## Looking through crystals that contain calcium for a given Debye temperature

Among 13 crystals that contain calcium, we want the one that reaches a Debye temperature of 260.15 K, within 9.00 K. We compute the Debye temperature with PBEsol in VASP, one crystal after another.

Here is the mean atomic mass for all the candidates, known before we begin:

```
candidate,structure,mean atomic mass (u)
CaHfZnIr,F-43m,119.04
SrCa3F8,Pm-3m,29.99
Ca2Br3Cl,Pm,59.22
SrCa3Zn2N4,Amm2,39.46
CaPbC2O6,R-3,36.73
CaCd3F8,Pm-3m,44.11
CaZn3O4,I-42m,37.53
Ca3SbCl3,Pm-3m,49.76
CaMg2BiN,P4/mmm,62.34
Ca3Ag3As2P,P-62m,69.41
Ca2MgPd2,Immm,63.46
BaCa3Sb2O,I4mm,73.87
CaB6,Pm-3m,14.99
```

We lean on a trend from earlier results. In crystals that contain calcium, the ones with a higher mean atomic mass mostly show a lower Debye temperature, and that tells us where to look.

We try CaPbC2O6 first and find 333.98 K. The result is above the target, so we go for a higher mean atomic mass. With Ca3SbCl3, at 49.76 u, we get 302.15 K. Fitting a straight line to the last two results, we land at a mean atomic mass of roughly 66.95 u. Among those left, Ca3Ag3As2P is closest with 69.41 u, and it gives 336.08 K. The rule of thumb fails for Ca3Ag3As2P, whose result moves away from the target. We note that mean atomic mass isn't all that counts and keep going. Since we're above the target, we try BaCa3Sb2O, with its higher mean atomic mass of 73.87 u. It gives 265.49 K. That matches what we want, so this crystal is our answer.